Among 13 crystals of space group R3, we seek a crystal whose band gap equals 0.9 eV to within 0.1 eV. Candidates are calculated one after the other with PBE, using CP2K. Structural relaxation preceded the calculations and was carried out with PBEsol.

The following table lists the candidates together with the mean atomic mass of each, already known.

```
candidate   mean atomic mass (u)
LiSn2BiO6                     55
Mg2SiGeO6                     25
Li2ZrTeO6                     33
GaIn3O6                       51
LaScFeBiO6                    54
MgZnSn2O6                     42
MnNiBi2O6                     63
TiRu2BiO6                     55
CrPt3Si4                      94
CrCo3Si4                      43
Pt3TeSe3S2                   113
MnCr3Si4                      40
ScAlIn2O6                     40
```

In earlier results for crystals of space group R3, the mean atomic mass and the band gap mostly move in opposite directions, a higher mean atomic mass corresponding to a smaller band gap. This trend directs the search.

1. The first calculation, for LiSn2BiO6, yields a band gap of 1.9 eV.
2. The value lies above the target. Choosing a higher mean atomic mass, the next candidate is MnNiBi2O6 at 63 u, giving 0.9 eV.

The crystal sought has thereby been found, after two runs in total.